### Screening crystals that contain aluminium by formation energy

Using VASP with PBE, the formation energy is calculated for one candidate at a time, to find which of 8 crystals that contain aluminium has a value of -1.490 eV/atom, within 0.020 eV/atom. The table below lists the volume per atom of each candidate, taken from earlier calculations.

| candidate | structure | volume per atom (Å³) |
|---|---|---|
| AlGa5P6 | Cm | 20.9 |
| Al2SbAs | Pmc2_1 | 26.7 |
| TiTaAl5Co | P4/mmm | 15.2 |
| Al2In3BiAs4 | R3m | 28.9 |
| AlIn3AsP3 | R3m | 25.6 |
| Sc2AlIn3N6 | P1 | 14.5 |
| Sc6AlInN8 | P2/m | 11.4 |
| Al2Ni3Cu | P-6m2 | 12.0 |

The choice of candidates was guided by a trend seen in earlier results for crystals that contain aluminium: those with a larger volume per atom mostly have a higher formation energy.

The search starts with Al2SbAs, which gives -0.298 eV/atom. This is too high, so the next candidate has a smaller volume per atom: Sc6AlInN8, with 11.4 Å³. It gives -1.492 eV/atom. This is within the tolerance of the target, so this crystal is the one that was looked for.